# The share of Cl replaced by Br required for a given lattice parameter a of SrCaCl4 (R-3m)

For SrCaCl4 (R-3m), the share of Cl replaced by Br is sought at which the lattice parameter a equals 4.9314 Å, within 0.0100 Å. Calculations with MACE-MPA-0, carried out in MACE, provide the answer. It should be understood that results can be obtained solely at 0, 25, 50, 75 and 100 %.

Starting at 100 %, one obtains 5.1795 Å.
The first run used a setting at one end of the available range, and its result was too high. Only settings on one side therefore remain, and the next run uses 50 %, which gives 5.0578 Å.
Although the change moved toward the target, it fell short, so the search proceeds further, to 25 %. The result there is 4.9303 Å.
It agrees with the target of 4.9314 Å within the tolerance, which concludes the search.

The runs described above are listed below in the order in which they were carried out.

| share replaced (%) | a (Å) |
|---|---|
| 100 | 5.1795 |
| 50 | 5.0578 |
| 25 | 4.9303 |